Among 8 crystals of space group I4/mmm, we seek one with a formation energy of -2.542 eV/atom ± 0.090 eV/atom, computing candidates in turn with PBE+U using VASP 6.6.1.

The table gives the known mean atomic mass of every candidate.

| candidate | mean atomic mass (u) |
|---|---|
| Gd2Ga10Ni | 82.3 |
| GdMn4Zn8 | 69.2 |
| Ba2MnTeO6 | 55.3 |
| Y4Ni3O10 | 40.7 |
| GdIn7Ni2 | 107.8 |
| Gd6Al23B | 52.5 |
| SrLu2MnF10 | 48.7 |
| Gd2Cu6P5 | 65.4 |

Among crystals of space group I4/mmm, a higher mean atomic mass has mostly gone with a higher formation energy in earlier results, and this guides the search.

The calculation begins with SrLu2MnF10 and yields -4.085 eV/atom.

The value is too low. GdMn4Zn8, with a higher mean atomic mass (69.2 u), gives -0.018 eV/atom.

The linear estimate is a mean atomic mass of about 56.5 u. Ba2MnTeO6, whose mean atomic mass is 55.3 u, comes nearest and gives -2.508 eV/atom.

This crystal is the one sought, and the search ends.